Calculations with PET-MAD-S 1.6+D3(BJ) in UPET 0.3.1 were used to determine at which pressure the lattice parameter a of Y2Ti2S2O5 (I4/mmm) comes to 3.70 Å, within 0.01 Å. Runs are available at 0, 4, 8 and 12 GPa and at no other settings, which means the setting in question can only be one of these.

Starting at 0 GPa, the calculation gives 3.76 Å.

It is known that pressure usually shortens the lattice parameters. With the current value too high, this pointed the search toward 8 GPa, and the run there gave 3.70 Å. Since the value is within the tolerance, the search ends at this run, having used two runs in total.